## Finding the share of Cl replaced by Br that gives Ca2AsCl (P3m1) the wanted lattice parameter a

We looked for the share of Cl replaced by Br at which the lattice parameter a of Ca2AsCl (P3m1) comes to 4.311 Å, give or take 0.002 Å. All runs were done with PBEsol in VASP 6.6.1. We only have calculations at 0, 33.3, 66.7 and 100 %, so those are the settings to choose from.

The first run, at 100 %, gives 4.344 Å. An extreme setting was tried first. The value there is too high. Only one direction is left open. Setting 33.3 % is run next. It yields 4.325 Å.

That moved toward the target but fell short, so we continue to 0 % and get 4.312 Å. It is within the tolerance, so the search is done after three runs.